The question here is at which biaxial strain in the (0001) plane the maximum atomic spin moment of MnNiAs2 (P-3m1) reaches 2.379 μB, within 0.010 μB. We answer it with optB88-vdW calculations in SIESTA 5.4.2. The crystal structures had been relaxed with PBE before these calculations. The available settings are -3.6, -2.4, -1.2 and 0 %, and no others can be run.

Our first run is at 0 %, with a result of 2.519 μB. The first run already used the setting at one end of the range, and the result came out too high. That leaves only the settings on one side, so the next run uses -2.4 %, which gives 2.375 μB. With that, the result is inside the tolerance and no further runs are needed.